At which share of Ag replaced by Pd does the bulk modulus of Ag (fcc) reach 156 GPa, within 4 GPa? We answer this with PBEsol calculations in VASP 6.6.1. Only 0, 25, 50, 75 and 100 % can be chosen as settings for a run.

We begin with 100 %, which gives 206 GPa. The first run used a setting at one end of the range, and its value came out too high. That leaves only settings on one side, so the next run uses 75 %, which gives 180 GPa. Fitting a straight line through the last two results gives about 52 %. The next run is at 50 %, as close as we can get, and it gives 158 GPa. Since this lies within the tolerance, we stop here.